ZrHf2SiSe8 (Amm2): reaching a target lattice parameter b by varying the pressure

Question: at which pressure does the lattice parameter b of ZrHf2SiSe8 (Amm2) reach 7.4052 Å, within 0.0020 Å? Calculations with PBE+D3(BJ) in GPAW 26.7.0 answer it. Runs are available only at 0, 0.5, 1 and 1.5 GPa.

First run: 0 GPa, giving 7.4274 Å.

The value so far is too high. Since pressure usually shortens the lattice parameters, the next setting is 1 GPa. It gives 7.4046 Å.

This meets the target of 7.4052 Å. No further runs.

Interpolating between the runs gives about 0.974 GPa for exactly 7.4052 Å.